Crystals of space group Imm2 that contain oxygen: identification of a crystal with a target band gap

Which of 10 crystals of space group Imm2 that contain oxygen has a band gap of 0.366 eV within 0.090 eV? Candidates are calculated one after the other with SCAN in VASP 6.6.1. Structures were taken from a prior relaxation with PBEsol.

Candidates and their known mean atomic masses:

| candidate | mean atomic mass (u) |
|---|---|
| TaNbFe2O8 | 43 |
| CrW2MoO12 | 44 |
| SiGe2SnO8 | 35 |
| BaSrPb2O6 | 74 |
| ScTa2VO8 | 49 |
| Zr2TaRuO8 | 49 |
| CrOsW2O12 | 50 |
| SiGeSn2O8 | 39 |
| BaSrTi2O6 | 42 |
| TaNbCr2O8 | 42 |

The selection uses a trend from earlier results for crystals of space group Imm2 that contain oxygen: where the mean atomic mass is higher, the band gap is mostly smaller. For TaNbCr2O8, the first candidate, the calculated band gap is 1.750 eV. The result exceeds the target. The next candidate has a higher mean atomic mass: CrOsW2O12 (50 u), which gives 0.000 eV. Too low. Moving to a lower mean atomic mass, the next run is ScTa2VO8 (mean atomic mass 49 u), with a result of 0.000 eV. The result falls short of the target. The next candidate has a lower mean atomic mass: CrW2MoO12 (44 u), which gives 0.343 eV. This crystal is the one sought, and the search ends.